Which of the crystals that contain ruthenium has the wanted maximum zone-centre phonon frequency without LO shift

We look for a crystal with a maximum zone-centre phonon frequency without LO shift of 190.9 cm⁻¹ within 10.0 cm⁻¹ among 13 crystals that contain ruthenium. Each candidate gets its own MACE-MPA-0 calculation in MACE 0.3.16.

Earlier calculations give the volume per atom of each candidate, as the following table lists.

```
candidate          volume per atom (Å³)
Ca2NbRuO6 (I4/m)                   12.3
CoPdRuSi6 (I4mm)                   14.6
TiPtRu3Si5 (P4mm)                  13.2
IrRuSi2 (P2_1)                     13.1
SrRu2PbO6 (Amm2)                   12.7
AlNiRuMo (P4mm)                    13.5
NbRuO4 (I-4m2)                     12.6
IrRu3Si4 (Pm)                      13.9
CoNiRu (I4mm)                      12.0
MnNiRuGe (F-43m)                   13.1
Ag3Ru3Mo2 (Amm2)                   15.7
Ni2PdRuGe4 (Pm)                    14.9
NbRu2CN2 (Pm)                      10.9
```

Earlier results on crystals that contain ruthenium guide the search. In that group, crystals whose volume per atom is larger mostly have a lower maximum zone-centre phonon frequency without LO shift. CoPdRuSi6 comes first. Its maximum zone-centre phonon frequency without LO shift is 352.6 cm⁻¹. That is too high, so we take a crystal with a larger volume per atom: Ag3Ru3Mo2, with 15.7 Å³. It gives 192.5 cm⁻¹. This meets the target 190.9 cm⁻¹, so this crystal is the one we look for. The search ends after two runs.